We seek the pressure at which HfTi2SiO8 (Pmmm) attains a volume per atom of 10.42 Å³, within 0.02 Å³, using SevenNet-0 calculations in SevenNet. Calculations are, however, available only at 0, 2.5, 5 and 7.5 GPa, so the answer must be drawn from these settings alone.

The calculation at 0 GPa returns 10.64 Å³. 5 GPa is the setting taken next. The reasoning is straightforward: the value is at present too high, and pressure lowers the volume per atom. At 5 GPa the calculation gives 10.41 Å³. The target of 10.42 Å³ is reached at 5 GPa, with a value of 10.41 Å³, after two runs.